Among 12 crystals of space group Cm, which one has a band gap of 1.371 eV (within 0.090 eV)? We compute candidates singly with PBEsol in ABINIT. Before these calculations, PBE relaxes the crystal structures. The mean atomic mass is known beforehand for every candidate, as the table shows.

| candidate | mean atomic mass (u) |
|---|---|
| Al3GaO6 | 24.7 |
| ZrHfTiNi3Sn3 | 94.4 |
| Ga2In2Sb3As | 101.2 |
| ZnIn4GeN6 | 56.8 |
| Li4SiGeS6 | 26.7 |
| GaInN2 | 53.1 |
| InAlN2 | 42.5 |
| Ga4Sb3As | 89.9 |
| SiGe | 50.4 |
| Hg2Pb2Te3Se | 159.7 |
| Ga3AlN4 | 36.5 |
| TaNbP4 | 66.3 |

For crystals of space group Cm, earlier results link a higher mean atomic mass mostly to a smaller band gap. We pick candidates with this in mind. Ga3AlN4 comes first. Its band gap is 2.154 eV. The value lies above the target, so the next candidate has a higher mean atomic mass: TaNbP4 at 66.3 u, giving 0.000 eV. A straight line through the last two results places the target at a mean atomic mass of about 47.3 u. Among the remaining candidates, SiGe comes nearest, with 50.4 u, and gives 0.430 eV. Since the value is too low, we choose InAlN2, with a lower mean atomic mass of 42.5 u, and obtain 1.085 eV. After four runs, the search stops short of the target of 1.371 eV. Together, the rule and the results place the mean atomic mass between 36.5 u and 42.5 u, but no untried candidate lies in that interval. InAlN2 comes closest, at 1.085 eV.